# The density of AlGa3In2As6 (Cm) as a function of share of Ga replaced by B

At which share of Ga replaced by B does the density of AlGa3In2As6 (Cm) come to 5.29 g/cm³, to within 0.01 g/cm³? This question is addressed through PBEsol calculations carried out in VASP. Runs are possible at 0, 33.3, 66.7 and 100 % and at no other settings.

The initial run was made at 33.3 % and produced 5.23 g/cm³. As the value is too low and the direction of the dependence is not yet known, a second run followed at 100 %, with the result 5.29 g/cm³. The result is within the tolerance, so no further runs are required.